At which pressure does the minimum direct gap of CaO (rock salt) come to 6.29 eV, within 0.01 eV? G0W0@PBE calculations in VASP were used to find out. The structures were not relaxed in these runs. They had been relaxed earlier with PBEsol. The available runs covered 0, 4, 8, 12 and 16 GPa, and nothing in between or beyond.

A first calculation at 0 GPa returned 6.39 eV. Since the first run was already at the limit of the range and gave too high a value, the remaining settings all lay in one direction. 8 GPa was selected next. Result: 6.32 eV. A straight-line estimate through the last two results gave roughly 11.4 GPa. Rounded to the nearest available setting, 12 GPa, this yielded 6.29 eV. The result met the target of 6.29 eV within the tolerance, so no further runs were made.

A complete log of the runs, in order of execution, follows.

\begin{tabular}{lr}
\hline
pressure (GPa) & minimum direct gap (eV) \\
\hline
0 & 6.39 \\
8 & 6.32 \\
12 & 6.29 \\
\hline
\end{tabular}